**Tuning the minimum direct gap of WMo3O12 (Pm): a search over biaxial strain in the (001) plane**

To find the biaxial strain in the (001) plane giving WMo3O12 (Pm) a minimum direct gap of 2.008 eV (tolerance 0.010 eV), a series of rev-vdW-DF2 calculations was carried out in VASP. Results can only be obtained for -1.5, -1, -0.5 and 0 %.

Starting at 0 %, the result is 2.245 eV.

With the first result too high at an end of the range, only one side of the settings was left to try. Setting -0.5 % came next and yielded 2.164 eV.

A straight line through the last two runs reaches the target at about -1.46 %. The nearest available setting is -1.5 %, which gives 2.002 eV.

This meets the target within the tolerance, so the search is complete after three runs.